To find the biaxial strain in the (100) plane at which the band gap of SiGeN2O (P2_1) comes to 5.617 eV (within 0.040 eV), I did a series of GLLB-SC calculations with GPAW. The crystal structures were relaxed with PBE before these calculations. The setup allows runs at -3, -1.5, 0, +1.5 and +3 %, but not at any other setting.

I started at 0 %, which gave 5.890 eV. Too high, but with only one run I couldn't tell which way to move. A second run at +1.5 % gave 5.626 eV. This lands close enough to the target of 5.617 eV, and the search ended after two runs.